This record addresses the following question: at which share of Hf replaced by Zr does the lattice parameter b of HfO2 (Pca2_1) reach 5.0386 Å, within 0.0030 Å? The answer is determined by calculations with PBEsol in VASP. Results exist for the settings 0, 25, 50, 75 and 100 % only. Intermediate settings were not computed.

The first run, at 25 %, gives 5.0124 Å. The value is lower than required. A second run, at 50 %, is needed to see which way it changes, and it gives 5.0265 Å. From the last two points, a linear estimate puts the target at roughly 71 %. The nearest setting is 75 %, where the result is 5.0404 Å. The search therefore ends, having required three runs in total.